To find the pressure that gives WMoTe4 (P-6m2) a volume per atom of 24.85 Å³ within 0.10 Å³, I ran a series of r2SCAN+rVV10 calculations with VASP. Only a fixed set of settings could be run, namely 0, 1.5, 3, 4.5 and 6 GPa.

At 0 GPa, the first calculation yielded 25.81 Å³. It is known that pressure lowers the volume per atom. Because the current value was too high, this pointed to 3 GPa as the next setting, and the run there gave 24.19 Å³.

A linear estimate from the last two results puts the target near 1.8 GPa. I used the closest available setting, 1.5 GPa, which gave 24.87 Å³. This is within the tolerance, so the search ended there after three runs.

The complete sequence of runs is given below.

```
pressure (GPa)  volume per atom (Å³)
0                              25.81
3                              24.19
1.5                            24.87
```